# Searching over the number of layers for a target mean nearest-neighbour distance in GeSnSe2 (Pmc2_1)

In this example we ask at which number of layers the mean nearest-neighbour distance of GeSnSe2 (Pmc2_1) reaches 2.664 Å, within 0.001 Å. We answer the question with calculations using rVV10 in VASP. Only the settings 1, 2, 3 and 5 layers are available for the calculations.

At 2 layers, the calculated value is 2.671 Å. The value is above the target, but one run alone does not show which way to move. A second run at 1 layer yields 2.664 Å. With this result the target is met within the tolerance. In total the search required two runs.